The task is to find the biaxial strain in the (10-10) plane at which the volume per atom of LiBr (NiAs type) reaches 20.267 Å³, within 0.040 Å³. Calculations with PBE in VASP 6.6.1 answer this. Calculations are available only at -3, -2, -1 and 0 %.

At 0 %, the first run gives 20.824 Å³. A result that is too high calls for a change of setting. The change is chosen because stretching a crystal usually gives it more volume. −1 % is taken next. It yields 20.535 Å³. A straight line through the last two runs reaches the target at about −1.9 %. The nearest available setting is −2 %. It gives 20.251 Å³. The target of 20.267 Å³ is reached within the tolerance. The search ends after three runs.